We want the pressure at which the lattice parameter b of TaVO5 (Cmmm) reaches 9.1101 Å, within 0.0100 Å, and we find it with PBEsol calculations in SIESTA. We can only run calculations at 0, 1.5, 3, 4.5 and 6 GPa, so those are the settings we have to work with.

We begin with 0 GPa, which gives 9.1506 Å.

Right now we are too high. Here the physics helps: pressure usually shortens the lattice parameters. That points us to 1.5 GPa, which gives 9.0791 Å.

No setting does the job. The neighbours 0 GPa and 1.5 GPa bracket 9.1101 Å, but both miss the tolerance. Of the two, 1.5 GPa gets nearest, with 9.0791 Å. Interpolating linearly between them, we would hit 9.1101 Å at about 0.8 GPa.